We look for the share of B replaced by Ga that brings the mean nearest-neighbour distance of BN (zinc blende) to 1.64 Å, to within 0.02 Å, with r2SCAN calculations run in VASP 6.6.1. The available settings are 0, 25, 50, 75 and 100 %, and no others.

The run at 0 % comes first and returns 1.56 Å. An extreme setting was tried first. Its result falls short of the target, which leaves settings on one side only. Next: 25 %, with 1.65 Å. That meets the target 1.64 Å within the tolerance. Search complete after two runs.